### The band gap of WMoSe4 (Pmmn) as a function of number of layers

The question taken up next concerns WMoSe4 (Pmmn): which number of layers gives it a band gap of 1.47 eV, to within 0.04 eV? It is settled by calculations with HSE06@PBE in GPAW. The crystal structures had been relaxed beforehand with PBE+D3(BJ). Calculations are available at 1, 2, 3 and 5 layers and at no other settings.

Starting at 2 layers gives a value of 1.68 eV. With only one value, and that one above the target, the direction of the next step is not yet known. A run at 1 layer is therefore added, giving 2.05 eV. Because that step led away from the target, the next run goes to the other side, at 3 layers. It gives 1.47 eV. This lies within the tolerance of the target, and the search ends after three runs.